## Searching point defects in crystals that contain carbon for a chosen change in volume per atom

Which of 14 point defects in crystals that contain carbon had a change in volume per atom of -1.30 %, within 0.30 %? The change in volume per atom was calculated for one candidate at a time with PBEsol in VASP.

Earlier calculations had already given the distance to the site's neighbours of each candidate, as listed below.

```
candidate	crystal structure	defect	mean distance to neighbours (Å)
HfTa4Nb2C7	R3m	14.3% P	2.610
TiNb2CN2	Imm2	25% Hf	2.204
Zr3CN	R3c	Se-doped, cell of 30 atoms	2.537
ZrSiC2	P3m1	Hf-doped, cell of 32 atoms	2.121
Ti5NbC3N3	Cm	16.7% Se	2.423
TaVC2	I4_1/amd	Mo-doped, cell of 32 atoms	2.157
Al4CO4	Cmc2_1	12.5% Pb	2.301
Hf2CN	C2/m	Ti-doped, cell of 32 atoms	2.239
Ti3Nb3Al2C4	P3m1	25% N	2.168
ScTaCO	P-6m2	B-doped, cell of 32 atoms	2.224
Ta5NbC6	P2/m	8.33% P	2.423
ZrWCO	R3m	Ti-doped, cell of 28 atoms	2.125
ScCrC2	P6_3/mmc	O-doped, cell of 32 atoms	2.064
CsCSN	Pnma	Ga-doped, cell of 32 atoms	1.787
```

Earlier results for point defects in crystals that contain carbon showed that those with a larger distance to the site's neighbours mostly had a larger change in volume per atom, and this guided the choice.

The search began with Ti-doped ZrWCO, which gave -2.12 %. Too low, and the search moved to a larger distance to the site's neighbours, choosing Ti3Nb3Al2C4 with 25% N (2.168 Å), which gave -1.40 %. This crystal met the target, and the search ended there.